Among 9 crystals that contain sulfur, one is sought whose formation energy equals -1.0831 eV/atom to within 0.0400 eV/atom. Candidates are calculated in turn with PBEsol, using Quantum ESPRESSO 7.5.

The candidates, together with their known mean atomic mass, are as follows:

```
candidate    structure  mean atomic mass (u)
BaSiSO6          F-43m                    33
Tl2Ag2SnS4        Ibam                    97
MnHgS2            P3m1                    80
Zr2SiGeS2        P-4m2                    58
CsAgP2S6          Imm2                    50
ZnHgSnSe2S2         C2                    87
ScInS2            R-3m                    56
TiPbS4            Cmmm                    64
Zn2BeSeS2        I-4m2                    47
```

Within crystals that contain sulfur, earlier calculations show that a higher formation energy mostly accompanies a higher mean atomic mass. Candidates are chosen with this in mind.

The search begins with ZnHgSnSe2S2. Its formation energy is calculated to be -0.3978 eV/atom.

This is too high, so a crystal with a lower mean atomic mass is taken next: Zr2SiGeS2, whose mean atomic mass is 58 u. It gives -1.3139 eV/atom.

Drawing a straight line through the last two points, one expects the target at a mean atomic mass of roughly 65 u. TiPbS4, with 64 u, lies nearest to this and yields -0.5379 eV/atom.

The search is concluded with a negative result. According to the results so far and the rule applied, the mean atomic mass of the sought crystal ought to lie in the interval from 58 u to 64 u. Every untried candidate lies outside it. The closest value recorded is -1.3139 eV/atom, for Zr2SiGeS2.